### Among crystals with the rock-salt structure: a crystal with a target volume per atom

A volume per atom of 22.5 Å³ is wanted, within 0.6 Å³. The candidates are 9 crystals with the rock-salt structure. Each is calculated in turn, with RPBE+D4 in VASP.

The candidates are listed below, with their known mean atomic mass.

| candidate | mean atomic mass (u) |
|---|---|
| BiTe | 168.29 |
| SnTe | 123.16 |
| AgBr | 93.89 |
| HgTe | 164.09 |
| MgS | 28.18 |
| NaCl | 29.22 |
| SrO | 51.81 |
| LiCl | 21.20 |
| BaO | 76.66 |

Among crystals with the rock-salt structure, a higher mean atomic mass has mostly been found together with a larger volume per atom. The choice of candidates is guided by this.

1. The search begins with MgS. It gives 17.0 Å³.
2. The value is too low. The next candidate, BaO, has a higher mean atomic mass (76.66 u). For it, 22.1 Å³ is obtained.

With this crystal, the search is complete after two runs.